For InP (zinc blende), we searched for the biaxial strain in the (001) plane yielding an in-plane stress of 0.9 GPa within 0.2 GPa, with each run calculated at the PET-OMat-S+D3(BJ) level in UPET. Runs can be carried out only at -2, -1, +1 and +2 %, with no intermediate settings.

The first run, at +2 %, gives 1.5 GPa.
So far the value is too high. It is known that more stretching needs more tensile stress, and the search therefore continues with +1 %, for which we obtain 0.8 GPa.
The result lies close enough to 0.9 GPa to fall within the tolerance, and no further runs are needed.
By interpolating between the calculated points, we estimate that exactly 0.9 GPa is reached near +1.14 %.